The aim is a volume per atom of 13.786 Å³ for MgIn4CdO8 (F-43m), within 0.007 Å³, and the strain along [110] under uniaxial stress needed for it is determined by calculation (SevenNet-0, SevenNet). For this question, results can be obtained at -3, -2, -1 and 0 % only.

A first run was made at 0 %, giving 13.934 Å³.

It is known that stretching a crystal usually gives it more volume. As the current value is too high, -2 % is chosen for the next run, and a value of 13.838 Å³ is obtained.

A straight line through the last two runs reaches the target at about -3.1 %. The nearest available setting, -3 %, was run next and gave 13.786 Å³.

This agrees with the target of 13.786 Å³ within the tolerance. The search is therefore completed, after three runs.